Adjustment of share of Se replaced by S to set the ionisation energy of GeSe (single layer)

Problem: find the share of Se replaced by S at which the ionisation energy of GeSe (single layer) reaches 4.38 eV within 0.01 eV. The ionisation energy is calculated with WC in GPAW 26.7.0. The geometries were taken from a prior relaxation with PBEsol. The set of permitted settings is restricted to 0, 25, 50, 75 and 100 %.

Starting at 50 %, the result is 4.54 eV. Too high. With one point the direction is undetermined, so the next run is at 25 %: 4.46 eV.

The previous step did not go far enough, so the setting is moved on in the same direction, to 0 %. This gives 4.38 eV. The result lies within the tolerance, so the search ends here.